Which strain along [0001] under uniaxial stress gives TiTa3NbC5 (R3m) the mean nearest-neighbour distance we want?

Using PET-OMat-S in UPET 0.3.1, I look for the strain along [0001] under uniaxial stress at which the mean nearest-neighbour distance of TiTa3NbC5 (R3m) equals 2.2121 Å, within 0.0004 Å. For this exercise, runs are possible at -3, -2, -1 and 0 % only.

Starting at 0 %, I obtain 2.2207 Å. The current result is too high. I use the fact that stretching a crystal usually moves its atoms apart to choose the side, and run −1 %. The result is 2.2177 Å. According to a linear estimate from the last two runs, about −2.9 % should hit the target. The nearest available choice is −3 %. It yields 2.2123 Å. The result lies within the tolerance, so I am done after three runs.